A crystal with a chosen transverse speed of sound among crystals that contain cobalt

Among 12 crystals that contain cobalt, one with a transverse speed of sound of 3.2 km/s is sought. The tolerance is 0.1 km/s. Candidates are calculated one after the other with LDA in GPAW 26.7.0.

Earlier calculations supply the mean nearest-neighbour distance. The table gives it for every candidate.

```
candidate      structure  mean nearest-neighbour distance (Å)
ScZrCo4Si4          Cmmm                                 2.33
TiCoP       half-Heusler                                 2.32
AlCo3         Cu3Au type                                 2.45
Al2Co       antifluorite                                 2.41
Fe2CoGe            F-43m                                 2.41
TiCoAs      half-Heusler                                 2.38
ZrCoP       half-Heusler                                 2.42
NbCo2Rh           P4/mmm                                 2.58
Al2CoCu           P4/mmm                                 2.45
Al2CoIr           P4/mmm                                 2.48
Al4CoOs3           Im-3m                                 2.55
TiCoBi      half-Heusler                                 2.55
```

Earlier results cover crystals that contain cobalt. In them, a lower transverse speed of sound usually accompanies a larger mean nearest-neighbour distance. That trend guides which candidate comes next. A first calculation for Al2CoCu gives 3.6 km/s. The result is above the target. So a crystal with a larger mean nearest-neighbour distance comes next: Al4CoOs3, at 2.55 Å. It yields 3.2 km/s. That is the crystal looked for. No further candidates are needed.